The longitudinal speed of sound of 11 crystals that contain hafnium is to be calculated with PET-OMAD-S in UPET, one candidate at a time, until one meets 6.812 km/s within 0.080 km/s. The table below gives the known mean atomic mass of each candidate.

| candidate | structure | mean atomic mass (u) |
|---|---|---|
| Zr2Hf2Ti3N7 | R3m | 55.8 |
| Hf5NbAl2C4 | P3m1 | 90.6 |
| HfMoN | I-4m2 | 96.1 |
| Zr2HfNbN4 | P-6m2 | 63.7 |
| HfMo5N6 | C2/m | 61.9 |
| Zr2Hf3C2N3 | Cm | 78.4 |
| HfSi2Ge2SnN8 | P1 | 43.6 |
| HfGaHg | P-6m2 | 149.6 |
| HfGeN2 | P4/mmm | 69.8 |
| HfAlB4 | Pmmm | 41.5 |
| HfVN2 | R-3m | 64.4 |

Previous results for crystals that contain hafnium suggest that their longitudinal speed of sound mostly falls as the mean atomic mass rises, being lower where the mean atomic mass is higher. This relation guided which candidates were tried.

The first calculation, for HfVN2, yields 6.451 km/s. With the result too low, the search moves to Zr2Hf2Ti3N7, whose mean atomic mass of 55.8 u is lower, and obtains 7.120 km/s. A linear estimate from the last two results places the target near a mean atomic mass of 59.8 u, so we take HfMo5N6, the closest remaining candidate at 61.9 u, which yields 7.508 km/s. With HfMo5N6, the result moves away from the target despite the rule of thumb, so the mean atomic mass is not the only factor. The search goes on. To bring the result down, we choose a crystal with a higher mean atomic mass, Zr2HfNbN4 at 63.7 u, which gives 6.835 km/s. The search thus ends with this crystal as the one that was sought.